For Al2SbP (R3m), we searched for the biaxial strain in the (0001) plane that brings the mean nearest-neighbour distance to 2.478 Å, allowing a deviation of 0.002 Å, using PBE as implemented in GPAW. Runs are available at -2, -1, 0, +1 and +2 % and at no other settings.

Our first calculation was done at 0 %. It yields 2.468 Å. The value so far is too low. Since stretching a crystal usually moves its atoms apart, the next run moved to +1 %, which gave 2.477 Å. This meets the target of 2.478 Å within the tolerance, which concludes the search.